This study searches for the strain along [100] under uniaxial stress that brings the band gap of W3MoO12 (Cm) to 0.93 eV, to within 0.02 eV, using PBEsol calculations in VASP. Runs can be performed at -2.4, -1.2, 0, +1.2 and +2.4 %, and at no settings in between.

Starting from 0 %, the first result is 1.07 eV. The value is above the target. Since one run alone does not indicate the direction, a second calculation follows at +2.4 %, yielding 1.37 eV. According to a straight line through the previous two runs, the target lies at about -1.1 %. At -1.2 %, the setting closest to this, the calculation gives 0.98 eV. The last step brought the value closer but not far enough, so -2.4 % is tried next, with a result of 0.90 eV. Both neighbouring settings, -2.4 % and -1.2 %, miss the tolerance, although the target of 0.93 eV lies between their results. The search therefore reports -2.4 % as the closest, with 0.90 eV. Interpolating linearly between the two results gives an estimate of about -1.9 %.

For reference, the runs described so far are listed below in the order of calculation.

```
strain (%),band gap (eV)
0,1.07
2.4,1.37
-1.2,0.98
-2.4,0.90
```